We search for the strain along [100] under uniaxial stress that brings the volume per atom of Fe3CoNi4Pt4 (Pmm2) to 13.000 Å³ within 0.005 Å³, using PBE in VASP. We can run calculations only at -1, 0, +1 and +2 %.

The first run, at 0 %, gives 12.927 Å³. The current result is too low, and stretching a crystal usually gives it more volume. The search therefore tries +1 % next and obtains 12.963 Å³. The linear estimate from the last two runs puts the target near +2.0 %. We run the closest setting, +2 %, and get 13.000 Å³. The result lies within the tolerance, which ends the search after three runs.

The runs described above appear below in chronological order.

| strain (%) | volume per atom (Å³) |
|---|---|
| 0 | 12.927 |
| 1 | 12.963 |
| 2 | 13.000 |